The goal here is to find, among 11 crystals that contain antimony, a crystal with an effective electron mass of 0.15 mₑ, within 0.02 mₑ. Each candidate is calculated separately with PBE in Quantum ESPRESSO.

The minimum direct gap of each candidate is known from earlier calculations and is listed below.

| candidate | minimum direct gap (eV) |
|---|---|
| OsSb2 (Pnnm) | 0.75 |
| GaBSbP (R3m) | 1.09 |
| Li2NbSbO6 (R-3) | 3.14 |
| Al4Sb2AsP (R3m) | 0.40 |
| Zn4B3SbO10 (Cm) | 3.03 |
| Al5SbAs3P (Imm2) | 1.10 |
| KNaSb2O6 (R3) | 2.74 |
| Al6GaSb7 (R3m) | 0.60 |
| Li3Sb (P6_3/mmc) | 1.82 |
| B3BiSbAs (P3m1) | 0.41 |
| Sr4Sb2O (I4/mmm) | 1.13 |

The choice of candidate is guided by earlier results for crystals that contain antimony, in which a larger minimum direct gap mostly came with a larger effective electron mass.

For GaBSbP, the first candidate, the calculated effective electron mass is 0.31 mₑ.

The value lies above the target. We therefore choose a crystal with a smaller minimum direct gap, namely B3BiSbAs (0.41 eV), which gives 0.17 mₑ.

This result meets the tolerance, so this crystal is the one we wanted.